For NbNi3 (I4/mmm), the question is which biaxial strain in the (001) plane brings the density to 9.28 g/cm³, within 0.01 g/cm³. Runs with PBEsol in Quantum ESPRESSO settle it. We are restricted to the settings -1.5, -0.75, 0, +0.75 and +1.5 %, since these are the only ones for which calculations can be run.

At 0 %, the starting point, the result is 9.39 g/cm³. It helps here to recall that stretching a crystal usually lowers its density. The value obtained so far is too high, so the next run uses +1.5 %, on the side this indicates, and yields 9.26 g/cm³.

With the target between the values at 0 % and +1.5 %, the next step is +0.75 %, lying between these two. It yields 9.32 g/cm³. Neither +0.75 % nor +1.5 % gives a result within the tolerance, although the target of 9.28 g/cm³ lies between them and they are neighbours among the available settings. Of the two, +1.5 % is closer, at 9.26 g/cm³. Drawing a straight line between the two results, one reaches the target at about +1.25 %.

It is useful to see the whole sequence at once, and the table below gives each run in the order in which it was made.

| strain (%) | density (g/cm³) |
|---|---|
| 0 | 9.39 |
| 1.5 | 9.26 |
| 0.75 | 9.32 |